### Steering the minimum direct gap of Si7SnC8 (P3m1) with the biaxial strain in the (0001) plane

The minimum direct gap of Si7SnC8 (P3m1) should come to 3.50 eV, within 0.04 eV. The question is which biaxial strain in the (0001) plane achieves this, and HSE06@PBE calculations in GPAW 26.7.0 settle it. The crystal structures were relaxed beforehand with r2SCAN. Runs were possible at a fixed set of values, namely -1.6, -0.8, 0, +0.8 and +1.6 %.

A first run at 0 % returns 3.57 eV. So far the value is too high. To learn which way to move, we also run at +1.6 %. That gives 3.73 eV. The last two runs define a straight line. It hits the target at roughly -0.70 %. At -0.8 %, the nearest setting, the value is 3.39 eV. The search ends without a match. Settings -0.8 % and 0 % are neighbours, and the target of 3.50 eV lies between their results. Neither result is within the tolerance, though. The closer of the two is 0 %, at 3.57 eV. A straight line between them would reach the target at about -0.31 %.